Screening of films with (110) faces for a target electron affinity

Which of 10 films with (110) faces has an electron affinity of 4.1 eV within 0.1 eV? To answer this, candidates were calculated one after another using r2SCAN as implemented in GPAW. The atomic positions and cell parameters used were those obtained from a previous PBE relaxation.

For reference, the values of band gap obtained in earlier calculations are summarised below for all candidates.

```
candidate,crystal structure,film,band gap (eV)
KBH4(110),F-43m,9.4 Å,6.080
LiAgSi4N6(110),–,"9 Å, Ag at the surface",2.269
InCuTe2(110),I-42d,4.5 Å,1.124
BeS(110),zinc blende,12.1 Å,3.210
GaAs(110),zinc blende,16.3 Å,1.126
InAs(110),zinc blende,8.7 Å,1.071
TiSnSe4(110),Imma,5.3 Å,0.702
SiC(110),zinc blende,"20.1 Å, H-capped",1.934
NaCl(110),rock salt,8.0 Å,5.102
LiCdAs(110),half-Heusler,8.9 Å,0.857
```

For films with (110) faces, earlier calculations indicate that the electron affinity is mostly smaller where the band gap is larger. This relation informed the order in which candidates were examined.

The first calculation, for TiSnSe4(110), yields an electron affinity of 5.2 eV. Being above the target, this result points to a larger band gap. LiAgSi4N6(110), with 2.269 eV, was therefore calculated next and gives 2.5 eV. From the last two results, a linear estimate gives a band gap of approximately 1.340 eV. Among the candidates not yet calculated, GaAs(110) (1.126 eV) is nearest, and its value is 4.1 eV. This crystal meets the requirement, and no further candidates were examined.